Using optB88-vdW in SIESTA, runs at several settings of the pressure are made until the mean nearest-neighbour distance of LuHfAlO5 (Amm2) lies within 0.0010 Å of 1.9925 Å. The available settings are limited to 0, 2, 4 and 6 GPa.

The first run, at 0 GPa, gives 1.9998 Å. So far the value is too high. The next setting, 2 GPa, is chosen on the side indicated by the fact that pressure usually brings the atoms closer together, and it gives 1.9921 Å. With this result inside the tolerance, the search is complete after two runs. Interpolating between the runs gives about 1.90 GPa for exactly 1.9925 Å.